Runs with LDA in SIESTA 5.4.2 are used to locate the pressure at which the mean nearest-neighbour distance of Si3C (P-4m2) equals 2.024 Å, within 0.003 Å. Settings that can be run are limited to 0, 3, 6 and 9 GPa.

At 0 GPa the first run gives 2.049 Å. Current value: too high. Since pressure usually brings the atoms closer together, the next setting is 6 GPa. Result: 2.018 Å. Since the target falls between the results at 0 GPa and 6 GPa, the next run is at 3 GPa. It gives 2.033 Å. Between 3 GPa and 6 GPa there is no further setting, and the target 2.024 Å lies between their results without either being within tolerance. Nearest result: 2.018 Å, from 6 GPa. Estimated crossing by straight line: about 4.8 GPa.